We look for the share of Se replaced by Te at which Cd2SeS (P3m1) has a band gap of 0.49 eV. A result within 0.03 eV of this counts as a match. All runs use PBE in Quantum ESPRESSO 7.5. Only the following settings are open to us for calculations: 0, 33.3, 66.7 and 100 %. Any answer must come from one of these.

The first run, at 100 %, gives 0.00 eV. With 66.7 %, the next run gives 0.26 eV. We chose this setting because the first run, made at one end of the range, gave a value that was too low, which leaves only the settings on one side. The last two runs define a straight line, and that line reaches the target near 37 %. The closest setting on offer is 33.3 %. It gives 0.48 eV. Because this is within the tolerance, the search is finished after three runs.